For GdNi5 (P6/mmm), the goal is a net spin moment per atom of 1.624 μB within 0.050 μB, and the share of Ni replaced by Co that gives it is sought through PBEsol calculations in VASP. Only the settings 0, 20, 60, 80 and 100 % were available for the runs.

The first run, at 80 %, gives 2.131 μB. The result lies above the target. To find out which way to move, the next run is made at 100 %, which gives 2.301 μB. According to a straight line through the two latest runs, the target should be met near 20 %. The nearest setting, 20 %, gives 1.599 μB. That result lies close enough to 1.624 μB, so no further run is needed.